**Search among crystals of space group Pm-3m for a given Debye temperature**

Among 8 crystals of space group Pm-3m, one with a Debye temperature of 105 K, within 20 K, was sought by calculating candidates in sequence with SevenNet 0.13.0 and SevenNet-0. Earlier calculations provide the following values of the volume per atom for the candidates.

\begin{tabular}{lr}
\hline
candidate & volume per atom (Å³) \\
\hline
Ti3VC4 & 9.9 \\
Hf3VC4 & 11.8 \\
Ti3TaC4 & 10.5 \\
Zn4Te3Se & 22.8 \\
As & 20.3 \\
In8Ag3Au & 25.3 \\
ZrHf3N4 & 11.8 \\
Zr3VC4 & 12.3 \\
\hline
\end{tabular}

Earlier results show a tendency among crystals of space group Pm-3m: a larger volume per atom mostly goes with a lower Debye temperature. This served as a guide for the choice.

1. I began with Hf3VC4, which gave 527 K.
2. To bring the value down, I chose Zn4Te3Se, whose volume per atom is larger at 22.8 Å³. Its result was 208 K.
3. As the result was above the target, the next candidate needed a larger volume per atom. In8Ag3Au, with 25.3 Å³, gave 111 K.

That places the crystal within the tolerance, and the search among the candidates ended there.